**Screening crystals of space group P-3m1 by maximum zone-centre phonon frequency without LO shift**

The question is which of 9 crystals of space group P-3m1 has a maximum zone-centre phonon frequency without LO shift of 260.2 cm⁻¹, to within 8.0 cm⁻¹. We answer it with vdW-DF-C09 calculations in SIESTA 5.4.2, one candidate at a time.

For each candidate, the bulk modulus is known from earlier calculations and appears in the table below.

\begin{tabular}{lr}
\hline
candidate & bulk modulus (GPa) \\
\hline
NiRuBi2 & 114.1 \\
Mg3P2 & 62.9 \\
Sc2Zn2S5 & 60.9 \\
NiAuBi2 & 93.6 \\
ZnNiBi2 & 79.7 \\
Ag2PbS2 & 72.5 \\
NiH2O2 & 86.8 \\
CdAg2S2 & 89.6 \\
NbSn3S8 & 42.8 \\
\hline
\end{tabular}

The choice follows a trend from earlier results for crystals of space group P-3m1: those with a higher bulk modulus mostly show a lower maximum zone-centre phonon frequency without LO shift.

Starting with Sc2Zn2S5, we find a maximum zone-centre phonon frequency without LO shift of 381.7 cm⁻¹. The value exceeds the target, and we choose Ag2PbS2, whose bulk modulus is higher at 72.5 GPa. It gives 258.9 cm⁻¹. This crystal is the one sought, and the search ends.